At which strain along the line at right angles to a shortest lattice vector under uniaxial stress does the ionisation energy of SnBiSbTe4 (single layer) come to 5.24 eV, within 0.01 eV? Calculations with HSE06@PBE in GPAW are used to answer this. The structures used had previously been relaxed with PBE. Calculations are available only at the following settings: 0, +1, +2 and +3 %.

The first run, at 0 %, gives 5.19 eV.

The first run was made at a setting at one end of the range, and its value was too low, so only settings on one side remain. The next run therefore uses +1 %, which gives 5.24 eV.

As this falls within the tolerance, the search is complete.